The search covers 11 films with (010) faces and looks for a density of states near the Fermi level of 0.302 states/eV per atom, allowing 0.030 states/eV per atom. Candidates are calculated singly with PBE, using VASP.

The table below lists the mean nearest-neighbour distance of each candidate, as known from earlier calculations.

| candidate | crystal structure | film | mean nearest-neighbour distance (Å) |
|---|---|---|---|
| Fe2Sb3P(010) | – | 13 Å, P at the surface | 2.41 |
| Ti2SiGe(010) | C2/m | 5.5 Å | 2.64 |
| ScNiSi(010) | Pnma | 4.0 Å | 2.38 |
| NbWMo(010) | – | 9 Å, Mo at the surface | 2.72 |
| CoNiSi2(010) | Pmc2_1 | 11.7 Å | 2.26 |
| TaAl(010) | Cmmm | 6.3 Å | 2.80 |
| TaW2CN2(010) | Amm2 | 13.2 Å | 2.16 |
| TiTaMo2(010) | – | 9 Å, Ti at the surface | 2.72 |
| Co4Pd(010) | Immm | 7.1 Å | 2.42 |
| CoPdSi2(010) | P2_1/m | 6.6 Å | 2.26 |
| TiTaW2(010) | – | 9 Å, Ti at the surface | 2.71 |

Among films with (010) faces, earlier results show that those with a larger mean nearest-neighbour distance mostly have a higher density of states near the Fermi level. This guides the choice of the next candidate. The search starts with Fe2Sb3P(010), and the calculation gives 0.593 states/eV per atom. Since the result lies above the target, a crystal with a smaller mean nearest-neighbour distance is taken next: CoNiSi2(010), at 2.26 Å, which gives 0.512 states/eV per atom. With the last result too high, TaW2CN2(010) is chosen next for its smaller mean nearest-neighbour distance of 2.16 Å. Its calculation gives 0.284 states/eV per atom. With this value the crystal meets the requirement, and no further candidates need to be calculated.